The task is to find, among 10 crystals of two elements, one with a transverse speed of sound of 3.1 km/s, within 0.1 km/s. Candidates are calculated one by one with PBEsol in GPAW.

Each candidate's mean atomic mass is already available. The table shows it:

| candidate | mean atomic mass (u) |
|---|---|
| Cd3Mo (Cu3Au type) | 108.3 |
| WP (I4_1md) | 107.4 |
| SnTe (rock salt) | 123.2 |
| Al2Ni (antifluorite) | 37.6 |
| Si5Sn3 (Cmm2) | 62.1 |
| VC (rock salt) | 31.5 |
| VMn (CsCl type) | 52.9 |
| ScSb (rock salt) | 83.4 |
| Mo3Ge (Pm-3n) | 90.1 |
| AgPt3 (Cu3Au type) | 173.3 |

For crystals of two elements, mean atomic mass and transverse speed of sound mostly move in opposite directions in earlier results. A higher mean atomic mass thus points to a lower transverse speed of sound. This rule is limited to crystals of two elements.

1. The first candidate is VMn. Its transverse speed of sound comes out at 4.1 km/s.
2. The result is above the target, so we pick a crystal with a higher mean atomic mass. This is Mo3Ge, with 90.1 u. It yields 3.6 km/s.
3. A straight line through the two latest results hits the target at a mean atomic mass of roughly 127.3 u. The best match left is SnTe with 123.2 u. Its value is 2.2 km/s.
4. A linear estimate from the last two results points to a mean atomic mass of about 101.9 u. The closest candidate left is WP, with 107.4 u. Its result is 3.1 km/s.

This crystal is the one we were looking for. The search ends after four runs.